Searching crystals that contain lead for a chosen effective hole mass

To find an effective hole mass of 0.9 mₑ, within 0.1 mₑ, among 12 crystals that contain lead, we evaluate the candidates one at a time with PBE in CP2K 2026.2.

The table below collects the band gap of every candidate, taken from earlier calculations.

| candidate | structure | band gap (eV) |
|---|---|---|
| Pb2Br2O | Cmmm | 0.975 |
| La2SnPbO6 | R-3 | 2.555 |
| Cs3Rb5Pb2Cl12 | R32 | 4.332 |
| SrPb3Se2S2 | R-3m | 0.809 |
| CeGa2PbO6 | R32 | 0.323 |
| Pb6TeSe4S | P-6m2 | 0.819 |
| YTaPb2O6 | Pmm2 | 2.095 |
| Cs2SrPbF6 | Fm-3m | 4.856 |
| MgPb3Se4 | R-3m | 0.385 |
| SnPb2Te2Se | Imm2 | 0.676 |
| Sn2PbC3 | P3m1 | 0.379 |
| Rb2SnPbI6 | P4/mmm | 0.846 |

The search draws on a trend among crystals that contain lead: in earlier results, those with a larger band gap mostly show a larger effective hole mass.

A calculation for SrPb3Se2S2, the first candidate, yields 0.2 mₑ.

The result falls short of the target. We turn to a crystal with a larger band gap, YTaPb2O6 with 2.095 eV, and obtain 0.7 mₑ.

A straight line through the last two results puts the target at a band gap of about 2.609 eV. Of the candidates left, La2SnPbO6 comes nearest with 2.555 eV, and it gives 2.1 mₑ.

This search ends without success. Judging by the guiding rule and the results to date, the wanted crystal should show a band gap from 2.095 eV to 2.555 eV. The candidates not yet tried all lie outside that interval. The closest value comes from YTaPb2O6: 0.7 mₑ.